I searched for the biaxial strain in the (001) plane at which the calculated mean nearest-neighbour distance of SrNi2As2 (I4/mmm) equals 2.552 Å within 0.002 Å. All runs used PBE in Quantum ESPRESSO. Only a fixed set of settings could be run, namely -2.4, -1.2, 0, +1.2 and +2.4 %.

A first run at 0 % resulted in 2.564 Å.

It is known that stretching a crystal usually moves its atoms apart. Because the current value was too high, this pointed to -1.2 % as the next setting, and the run there gave 2.553 Å. This is within the tolerance, so the search ended there after two runs.